Calculations at the PBE level in the unnamed plane-wave code were used to locate the biaxial strain in the (001) plane at which Ti2CdPb (Pmmm) attains a Fermi velocity of 2.995 ×10⁵ m/s, to within 0.004 ×10⁵ m/s. Runs can be carried out only at -1.5, -0.75, 0, +0.75 and +1.5 %, with no intermediate settings.

Starting at 0 %, we obtain 3.021 ×10⁵ m/s.

This is too high, and since a single run does not show which direction to take, a second run was made at +1.5 %, giving 3.057 ×10⁵ m/s.

According to a linear estimate from the last two runs, the target is reached at about -1.08 %. At -0.75 %, the closest available setting, we find 2.995 ×10⁵ m/s.

Since this is within the tolerance, the search is complete after three runs.

A full record of these runs, arranged in the order in which they were performed, is given in the table that follows.

| strain (%) | mean Fermi velocity (×10⁵ m/s) |
|---|---|
| 0 | 3.021 |
| 1.5 | 3.057 |
| -0.75 | 2.995 |